Matching a required band gap within sheets that contain bromine

The band gap of 10 sheets that contain bromine is calculated one candidate at a time, with rev-vdW-DF2 in Quantum ESPRESSO, until one reaches 2.7 eV within 0.1 eV.

The mean nearest-neighbour distance of each candidate, known from earlier calculations, is listed below.

```
candidate	form	mean nearest-neighbour distance (Å)
SnPbBr4	2 layers	3.0197
InBr3	3 layers	2.7120
PdBr2	single layer	2.6436
PbBrF	single layer	2.7540
PbIBr	single layer	3.1241
GePbPBr	single layer	2.6417
Ge2PBr	2 layers	2.4986
CuBr2	3 layers	2.4191
PbBr2	parallel, Br over Br	3.0560
CdBr2	turned 180°, Br over Cd	2.7988
```

Among sheets that contain bromine, those with a larger mean nearest-neighbour distance have mostly had a larger band gap in earlier results, and the search uses this.

The first candidate is CuBr2, with a band gap of 0.0 eV. The result lies below the target, so SnPbBr4 is tried next, as its mean nearest-neighbour distance is larger (3.0197 Å). It gives 2.1 eV. The value lies below the target, so PbIBr is chosen for its larger mean nearest-neighbour distance, 3.1241 Å. It yields 2.7 eV. That is close enough to the target, and this crystal is the one looked for.